This entry records the search for a crystal, among 10 crystals that contain gallium, with a band gap of 1.32 eV, within 0.06 eV. The band gap is calculated with LDA in GPAW 26.7.0, one candidate at a time. All structures used here were previously relaxed with PBE. The mean atomic mass of each candidate is already known and is listed below.

| candidate | mean atomic mass (u) |
|---|---|
| Ga2O3 (C2/m) | 37.5 |
| Ga3InAsN3 (P3m1) | 55.1 |
| AlGa3Sb3As (P3m1) | 84.5 |
| Ga3BiAs2 (I-4m2) | 94.7 |
| GaIn2BiO6 (R3) | 60.4 |
| GaTe (I4/mcm) | 98.7 |
| Al2GaAs2P (Imm2) | 50.8 |
| Al2GaAs2P (P3m1) | 50.8 |
| NbGaO4 (Cmmm) | 37.8 |
| ScGaN2 (R-3m) | 35.7 |

Previous results for crystals that contain gallium suggest that the band gap is mostly smaller when the mean atomic mass is higher, and the candidates are chosen accordingly.

NbGaO4 is taken as the starting candidate, and its band gap is found to be 1.47 eV.

With the value too high, Al2GaAs2P (Imm2) is chosen next for its higher mean atomic mass of 50.8 u. The calculation returns 1.35 eV.

The result is within the tolerance, and the search ends with this crystal.